The question here is which of 10 cadmium-doped crystals has a change in volume per atom of 1.9 %, within 0.1 %. The change in volume per atom is calculated one candidate at a time with PBEsol in the unnamed plane-wave code. For each candidate, the distance to the site's neighbours has been calculated before, and the values are given in the table below.

```
candidate  crystal structure                      defect  mean distance to neighbours (Å)
Ag5HgSn2                  Pm  Cd-doped, cell of 32 atoms                            2.959
GaPt5P                P4/mmm  Cd-doped, cell of 28 atoms                            2.826
SiO2                  rutile  Cd-doped, cell of 48 atoms                            2.043
Sc5GaN6                 C2/m  Cd-doped, cell of 24 atoms                            2.331
La3Au3Bi4              I-43d  Cd-doped, cell of 40 atoms                            3.082
LaAlO3                  R-3c  Cd-doped, cell of 40 atoms                            2.690
AlAgHg2S4              I-42m  Cd-doped, cell of 40 atoms                            2.549
MoP2                  Cmc2_1  Cd-doped, cell of 36 atoms                            2.639
Sc2S3                   Fddd  Cd-doped, cell of 40 atoms                            2.670
Zn2GaNO2              Cmc2_1  Cd-doped, cell of 36 atoms                            2.154
```

For cadmium-doped crystals, previous calculations suggest that a larger distance to the site's neighbours usually goes together with a smaller value of the change in volume per atom. The search made use of this trend.

The first calculation is for Cd-doped SiO2 and gives 4.0 %. This is too high, so the next candidate has a larger distance to the site's neighbours: Cd-doped AlAgHg2S4, with 2.549 Å. It gives 1.3 %. The last two results give a straight line. The target lies at a distance to the site's neighbours of about 2.437 Å. Of the candidates left, Cd-doped Sc5GaN6 is closest (2.331 Å). It gives 1.4 %. This is too low, so the next candidate has a smaller distance to the site's neighbours: Cd-doped Zn2GaNO2, with 2.154 Å. It gives 1.9 %. With this value inside the tolerance, this crystal is the one that was looked for.